The question here is which biaxial strain in the (001) plane brings the in-plane stress of Co2NiPdPt2 (C2/m) to −1.21 GPa, with a tolerance of 0.30 GPa. The runs were done with EAM in LAMMPS 22 Jul 2025. Keep in mind that runs can be done only at -1, -0.5, +0.5 and +1 %.

At −1 %, the first result is −2.69 GPa.
Our value is too low. It is known that more stretching needs more tensile stress. Following that, we try +0.5 % and obtain 1.30 GPa.
A linear estimate from the last two runs puts the target near −0.44 %. We run at −0.5 %, the closest setting available, and get −1.32 GPa.
That is within the tolerance, which ends the search after three runs.